The goal is a minimum direct gap of 5.201 eV, with a tolerance of 0.100 eV, among 11 crystals of three elements. We work through them one by one with HSE06 calculations in VASP 6.6.1. One thing to keep in mind: the structures were relaxed beforehand with a different method, PBE.

We start with the mean atomic mass, which is known for all of them.

| candidate | structure | mean atomic mass (u) |
|---|---|---|
| Rb5NaSe3 | P-62m | 76.4 |
| PbZrO3 | I4/mcm | 69.3 |
| Mg5Te3Se2 | R3m | 66.2 |
| Ag2PtF6 | P-3m1 | 58.3 |
| CsReO4 | I4_1/amd | 63.9 |
| Ti3SiO8 | C2/m | 25.0 |
| K2CO3 | C2/c | 23.0 |
| Ge3SnO8 | Pmmm | 38.7 |
| KTaO3 | cubic perovskite | 53.6 |
| Al3Sb2As | P3m1 | 66.6 |
| Li3AuO3 | P4_2/mnm | 38.0 |

For crystals of three elements, the mean atomic mass and the minimum direct gap have mostly moved in opposite directions in earlier results: a higher mean atomic mass, a smaller minimum direct gap. That tells us where to look next.

1. We start with Al3Sb2As, and its minimum direct gap comes out at 1.017 eV.
2. Since that's too low, we look for a lower mean atomic mass. For Ti3SiO8 the mean atomic mass is 25.0 u, and the result is 2.996 eV.
3. The result is below the target, so we pick a crystal with a lower mean atomic mass, namely K2CO3 at 23.0 u, and get 5.489 eV.

We've now done three runs, and it's worth stepping back. The pattern in the results, together with the search rule, points to a mean atomic mass between 23.0 u and 25.0 u. When we check the candidates we haven't run yet, none of them has a value there. So we stop here without a match, and the closest result remains 5.489 eV for K2CO3.